**A survey of crystals that contain iridium in search of a wanted maximum zone-centre phonon frequency without LO shift**

Suppose we need a crystal with a maximum zone-centre phonon frequency without LO shift of 307.9 cm⁻¹, within 20.0 cm⁻¹, from a set of 10 crystals that contain iridium. Calculations with MACE-MPA-0 in MACE are done for one candidate after another.

Earlier calculations give the mean nearest-neighbour distance for every candidate, as listed in the following table.

| candidate | mean nearest-neighbour distance (Å) |
|---|---|
| CoIrRu2 (P-6m2) | 2.5950 |
| Al2Ir (P4/mmm) | 2.5522 |
| Ir2Si (P6_3/mmc) | 2.5221 |
| TiTaIr2 (P4/mmm) | 2.7029 |
| Ir3SiO8 (Immm) | 1.8839 |
| Cu6RhIr (P-6m2) | 2.5985 |
| La2Mn3Ir3Ge4 (P2/m) | 2.6359 |
| MgIrPb2O6 (Fm-3m) | 2.1295 |
| CoNi6IrSi8 (Pm) | 2.2945 |
| TiIr (Pmma) | 2.6313 |

In earlier results for crystals that contain iridium, the mean nearest-neighbour distance and the maximum zone-centre phonon frequency without LO shift mostly move in opposite directions, those with a larger mean nearest-neighbour distance having a lower maximum zone-centre phonon frequency without LO shift. We follow this trend in choosing. For TiIr, the first candidate, the result is 231.0 cm⁻¹. Since the result is too low, we move to Ir2Si, whose mean nearest-neighbour distance of 2.5221 Å is smaller. Its result is 319.1 cm⁻¹. It matches the target of 307.9 cm⁻¹, and the search stops with this crystal.